The question is which of 11 crystals that contain indium has a band gap of 0.25 eV, within 0.06 eV. The band gap is calculated with PBE in Quantum ESPRESSO 7.5, for one candidate at a time. The structures used here come from an earlier relaxation with PBEsol.

The candidates and their known values of mean atomic mass are shown below.

```
candidate,structure,mean atomic mass (u)
AlIn2As3,P3m1,80
InN,zinc blende,64
AlIn6Sb5As2,R3m,105
In2O3,Pnma,56
Mg2AlIn3O8,R-3m,39
Al2In3Sb5,I-4m2,101
In4Sb3As,P-43m,112
InCuSe2,P-4m2,84
LaInO3,P3m1,60
Al2GaInN4,P4/mmm,37
In5Sb3AsP,R3m,105
```

Earlier work on crystals that contain indium gives a rule. A higher mean atomic mass mostly means a smaller band gap. The search follows this rule.

The first candidate is InCuSe2. Its band gap comes out as 0.00 eV. Since this is too low, AlIn2As3 is chosen next. Its mean atomic mass, 80 u, is lower. It gives 0.23 eV. That matches the target. No further crystal needs to be checked.